This problem asks for the biaxial strain in the (010) plane that brings the minimum direct gap of NaLiIr2O4 (P2/m) to 2.84 eV, within 0.02 eV. Each run is an HSE06@PBE calculation in GPAW. Before these calculations, the structures were relaxed with PBE. A run may be performed at each of the settings -2.4, -1.2, 0, +1.2 and +2.4 %, but at no other setting.

The search begins at 0 %, where the result is 3.03 eV. This value is too high. Since a single run does not show in which direction to move, a second run is made at -1.2 %. It gives 3.12 eV. A straight line through the last two runs reaches the target at about +2.5 %. The nearest available setting is +2.4 %, which gives 2.84 eV. The result agrees with the target of 2.84 eV within the tolerance, so the search is complete after three runs.